## Screening of crystals that contain sulfur with respect to effective electron mass

For a set of 9 crystals that contain sulfur, a candidate with an effective electron mass of 0.23 mₑ, within 0.01 mₑ, was sought. The calculations were performed with Quantum ESPRESSO and vdW-DF3-opt2, one candidate at a time.

Earlier calculations provide the band gap for every candidate. These values are given below.

| candidate | structure | band gap (eV) |
|---|---|---|
| BeAg2GeS4 | I-42m | 0.58 |
| MgZnGaAgS4 | I-4 | 1.71 |
| GaCd2AgS4 | I-42m | 0.81 |
| Cd4TeSeS2 | I-4 | 0.53 |
| GaCd2AgSe2S2 | Fmm2 | 0.58 |
| Mg2GaAgS4 | I-42m | 1.99 |
| Zn2BeS3 | Imm2 | 2.79 |
| Li2CdSnS4 | I-42m | 1.74 |
| Zn2GaAgS4 | I-42m | 1.33 |

Among crystals that contain sulfur, a larger band gap has been found in earlier results to go mostly with a larger effective electron mass, and the selection was guided accordingly.

The calculation for Mg2GaAgS4, chosen as the first candidate, yielded 0.21 mₑ. A crystal with a larger band gap was required, since the result was too low. For Zn2BeS3, with 2.79 eV, the calculation yielded 0.22 mₑ. Since this result lies within the tolerance, the search was concluded with this crystal.